# Determination of the biaxial strain in the (001) plane at which MoTeSe (Pm) reaches a target volume per atom

Target: volume per atom of MoTeSe (Pm) equal to 23.41 Å³, tolerance 0.05 Å³. Variable: biaxial strain in the (001) plane. Method: rev-vdW-DF2. Program: VASP. Runs are available only at the following settings: -0.8, 0, +0.8 and +1.6 %.

Run 1, at +1.6 %: 23.55 Å³.

The current result is too high. It is known that stretching a crystal usually gives it more volume. Accordingly, +0.8 % is chosen next. Result: 23.28 Å³. The search ends without a setting that satisfies the tolerance. Adjacent settings +0.8 % and +1.6 % bracket the target of 23.41 Å³, but both miss it by more than the tolerance. +0.8 % comes closest, with 23.28 Å³. By linear interpolation, the target would be reached at about +1.19 %.